## Screening crystals that contain hafnium by their minimum direct gap

Here we search 14 crystals that contain hafnium for one with a minimum direct gap of 1.2 eV, accepting a deviation of 0.2 eV. The calculations, made one candidate at a time, use HSE06 in VASP.

We start from earlier calculations, which provide the mean nearest-neighbour distance of each candidate. The following table summarizes them.

| candidate | structure | mean nearest-neighbour distance (Å) |
|---|---|---|
| HfZnN2 | I4_1/amd | 2.1784 |
| HfO2 | P4_2/nmc | 2.0530 |
| ZrHfTi2O8 | Cmmm | 1.9816 |
| ZrHf2TiO8 | C2/m | 2.0077 |
| HfSe2 | Pca2_1 | 2.6334 |
| CaHfN2 | P4/nmm | 2.1087 |
| CaHfN2 | I4_1/amd | 2.2079 |
| Ba2HfTiO6 | Fm-3m | 2.1704 |
| HfTiO4 | I-4m2 | 1.9744 |
| CaHfN2 | R-3m | 2.2889 |
| HfO2 | Pca2_1 | 2.0521 |
| Sr2HfSe4 | I4/mmm | 2.7080 |
| HfPb2Se4 | I4/mmm | 2.6687 |
| SrHfO3 | I4/mcm | 2.1763 |

To choose among the candidates, we can draw on earlier results for crystals that contain hafnium. In these, crystals with a larger mean nearest-neighbour distance mostly have a smaller minimum direct gap.

For the first run we choose ZrHf2TiO8, and obtain 4.2 eV. This is too high, so we next choose a crystal with a larger mean nearest-neighbour distance: CaHfN2 (R-3m), whose mean nearest-neighbour distance is 2.2889 Å. It gives 2.3 eV. Because this is too high, the next run is for HfSe2, a crystal with a larger mean nearest-neighbour distance (2.6334 Å). It yields 1.9 eV. The result exceeds the target. Following the rule of thumb, we move to a larger mean nearest-neighbour distance and calculate Sr2HfSe4, whose mean nearest-neighbour distance is 2.7080 Å. The result is 1.2 eV. This crystal therefore meets the target of 1.2 eV, and the search is complete. It took four runs.